A search among crystals of space group R3m for a crystal with a given minimum optical phonon frequency

The minimum optical phonon frequency of 9 crystals of space group R3m is to be calculated with PBE in SIESTA, one candidate at a time, until one meets 20.6 cm⁻¹ within 4.0 cm⁻¹.

The following table collects the mean atomic mass, which is known in advance for all candidates.

| candidate | mean atomic mass (u) |
|---|---|
| Ga2SbP | 73.0 |
| Al2SbP | 51.7 |
| GaAlSb2 | 85.1 |
| CoAuSe2 | 103.5 |
| ZnSiN2 | 30.4 |
| MgZnO2 | 30.4 |
| In2SbP | 95.6 |
| KNbS3 | 45.6 |
| ScZnInO4 | 41.3 |

For crystals of space group R3m, earlier results indicate that the minimum optical phonon frequency is mostly lower where the mean atomic mass is higher, and the search made use of this.

The search starts with In2SbP, for which the minimum optical phonon frequency is 41.4 cm⁻¹. With the result too high, the search moves to CoAuSe2, whose mean atomic mass of 103.5 u is higher, and obtains 19.1 cm⁻¹. This crystal therefore meets the target of 20.6 cm⁻¹, which completes the search after two runs.